**How the pressure is chosen to give Zr2HfO6 (I4/mmm) a wanted lattice parameter c**

At which pressure does the lattice parameter c of Zr2HfO6 (I4/mmm) come to 15.11 Å, within 0.01 Å? This is found out here by a series of calculations with PBEsol, carried out in Quantum ESPRESSO. Runs are restricted to a fixed set of settings, namely 0, 1.5, 3, 4.5 and 6 GPa.

At 0 GPa, the first run gives 15.17 Å.

The result obtained so far is too high. This can be corrected by using the fact that pressure usually shortens the lattice parameters. On that basis 3 GPa is chosen, giving 15.11 Å.

The difference from the target, 15.11 Å, is now within the tolerance, so the search can be ended.